Screening crystals that contain oxygen for a given elastic constant C11

The question is which of 16 crystals that contain oxygen has an elastic constant C11 within 10.00 GPa of 224.45 GPa. MACE-MPA-0 calculations in MACE are done for one candidate at a time. Earlier calculations provide the formation energy for all candidates, as listed below.

<table>
<tr><th>candidate</th><th>structure</th><th>formation energy (eV/atom)</th></tr>
<tr><td>Lu4Y2O9</td><td>R3</td><td>-3.7263</td></tr>
<tr><td>Rb3LiO2</td><td>Pn-3m</td><td>-0.9362</td></tr>
<tr><td>Th2AsIO2</td><td>P4mm</td><td>-2.5894</td></tr>
<tr><td>BeCuO2</td><td>I-42d</td><td>-1.6549</td></tr>
<tr><td>Na3AgO2</td><td>R-3c</td><td>-1.0451</td></tr>
<tr><td>ZnO</td><td>zinc blende</td><td>-1.5673</td></tr>
<tr><td>LuScAlInO6</td><td>R3</td><td>-3.0353</td></tr>
<tr><td>ScAl3Cd2O8</td><td>R-3m</td><td>-2.6509</td></tr>
<tr><td>K3AuO</td><td>Pm-3m</td><td>-0.8050</td></tr>
<tr><td>BaSnSO2</td><td>P4/mmm</td><td>-1.7059</td></tr>
<tr><td>CaGdCuO4</td><td>I4mm</td><td>-2.3524</td></tr>
<tr><td>ScAl2InO6</td><td>P-3m1</td><td>-2.9146</td></tr>
<tr><td>Zr2SiSnO8</td><td>I-4m2</td><td>-2.8192</td></tr>
<tr><td>Li2BiPO6</td><td>R3</td><td>-1.7419</td></tr>
<tr><td>Al2Cd3O6</td><td>R3m</td><td>-1.8698</td></tr>
<tr><td>Ba2SnPbO6</td><td>Fm-3m</td><td>-2.0743</td></tr>
</table>

Among crystals that contain oxygen, a higher formation energy has mostly gone together with a lower elastic constant C11 in earlier results, and the choice was made accordingly. For the first candidate, Li2BiPO6, the result is 214.25 GPa. Because the result is too low, Ba2SnPbO6 is calculated next, as its formation energy of -2.0743 eV/atom is lower. It gives 224.72 GPa. This crystal is therefore the one that was looked for.